Calculations with PET-MAD-S 1.6+D3(BJ) in UPET are used to identify which of 12 crystals of three elements reaches a Young's modulus of 308.67 GPa, within 7.00 GPa. The candidates are treated one at a time.

For each candidate, the volume per atom is already known from previous calculations:

```
candidate	structure	volume per atom (Å³)
BiSb3Te6	Pm	33.4
TaRuAs	half-Heusler	17.2
TaRuBi	half-Heusler	20.0
CdHgCl4	C2/m	25.2
KYS2	R-3m	25.4
ScInN2	C2/m	11.8
In5As3P2	Imm2	26.9
Zr4SeS7	P3m1	23.1
YSbI6	R3	41.7
AgInTe2	I-42d	33.4
W2TeS3	P-3m1	19.6
TaSbO5	Pm	13.6
```

Among crystals of three elements, previous calculations indicate that a larger volume per atom usually goes with a lower Young's modulus. This trend informs which candidate to examine next. For In5As3P2, the first crystal examined, the result is 68.50 GPa. The result falls short of the target, and the search turns to a smaller volume per atom. The choice is ScInN2, at 11.8 Å³, which yields 310.50 GPa. That matches the target of 308.67 GPa, so this crystal is the one being looked for.